We search 8 crystals that contain tantalum for one with a degree of spin polarisation near the Fermi level of 97 %, within 3 %. Each candidate is calculated separately with SCAN in VASP. All crystal structures had been relaxed with PBE before these calculations.

We already have the mean atomic mass for each crystal, listed below.

| candidate | mean atomic mass (u) |
|---|---|
| TaCoRe (P3m1) | 142.0 |
| TaCoMo (P3m1) | 111.9 |
| TaRuO4 (Cmmm) | 57.7 |
| TaCrN2 (P3m1) | 65.2 |
| TiTaPb2O6 (P4/mmm) | 73.9 |
| TiTaAg2 (P4/mmm) | 111.1 |
| HfTiTaO6 (Imm2) | 55.9 |
| TaVSe5 (Pm) | 89.5 |

For crystals that contain tantalum, those with a higher mean atomic mass mostly have a lower degree of spin polarisation near the Fermi level. We use this to choose the next candidate.

For TaCrN2, the first candidate, the degree of spin polarisation near the Fermi level is 4 %. Below target. HfTiTaO6 has a lower mean atomic mass, 55.9 u, and gives 99 %. This crystal is the one we were looking for.